## Screening crystals that contain scandium by Debye temperature

The aim is to find, among 14 crystals that contain scandium, one with a Debye temperature of 507 K, give or take 10 K. Candidates are calculated one by one with MACE-MPA-0 in MACE.

The table below gives the known mean atomic mass of each candidate.

| candidate | structure | mean atomic mass (u) |
|---|---|---|
| ScGa3 | Cu3Au type | 63.5 |
| ScTaSi2O8 | I-4 | 34.2 |
| LaSc2TiO6 | R3 | 37.3 |
| ScMnAu4 | C2/m | 148.0 |
| Sc2Ti2S7 | C2/m | 37.3 |
| LuYSc2O6 | R3 | 45.0 |
| Sc2AsPO8 | I-4m2 | 27.0 |
| Sc2AlBiO6 | R32 | 42.2 |
| YSc2In2N5 | C2/m | 47.8 |
| Sc5CoSb3 | P6_3/mcm | 72.1 |
| Y2ScGaO6 | R3 | 38.8 |
| LaY2ScSi4O14 | C2 | 31.7 |
| ScBSO2 | Cc | 24.0 |
| Sc2Al3InN6 | P1 | 30.8 |

The choice is guided by a trend seen earlier for crystals that contain scandium: those with a higher mean atomic mass tend to have a lower Debye temperature.

The first candidate is Sc2AsPO8, with a Debye temperature of 599 K.

The result is above the target. Moving to a higher mean atomic mass, we try LuYSc2O6 (45.0 u), which gives 514 K.

With 514 K, the crystal LuYSc2O6 meets the target. That took two runs in total.